Sought here is the biaxial strain in the (001) plane at which BAs (zinc blende) attains an in-plane stress of 8.22 GPa, within 0.90 GPa, as calculated with PBEsol in VASP. Only the following settings are available for the runs: -3, -1.5, +1.5 and +3 %.

The search begins at -1.5 %, which gives -4.94 GPa. It is known that more stretching needs more tensile stress. As the current value is too low, the next setting is +3 %, and it gives 8.34 GPa. That is close enough to 8.22 GPa, so the search stops after two runs. By interpolation, the value of exactly 8.22 GPa corresponds to about +2.96 %.